# Finding the share of Se replaced by S that gives K2Se (antifluorite) a set Debye temperature

The task was to find the share of Se replaced by S that brought the Debye temperature of K2Se (antifluorite) to 238.2 K, within 2.0 K. Calculations were done with PBE in VASP. The search was limited to the settings for which runs were possible, namely 0, 25, 50, 75 and 100 %.

We started at 75 %, which gave 223.6 K. The result fell short of the target. To find the direction, a second run followed at 25 %, which gave 199.5 K. Reversing direction, we ran at 100 %, with a result of 237.9 K. At 100 %, with 237.9 K, the target of 238.2 K was met. The search took three runs.